The task is to find the strain along [0001] under uniaxial stress that puts the band gap of Ca2HN (P-3m1) at 1.623 eV, with a tolerance of 0.007 eV. We calculate with PBE, using Quantum ESPRESSO. Structure relaxation was done separately, with PBEsol. The available settings are -3, -2, -1 and 0 %. There are no runs at any other setting.

Starting point: 0 %, which gives 1.725 eV.

Too high at an extreme setting means the search can only move one way. The next run uses -1 % and returns 1.675 eV.

A linear estimate from the last two runs gives about -2.0 %. The closest available setting is -2 %, and it gives 1.625 eV.

That meets the target of 1.623 eV within the tolerance, which ends the search.

All runs so far, in the sequence in which they were made, are collected below.

\begin{tabular}{lr}
\hline
strain (\%) & band gap (eV) \\
\hline
0 & 1.725 \\
-1 & 1.675 \\
-2 & 1.625 \\
\hline
\end{tabular}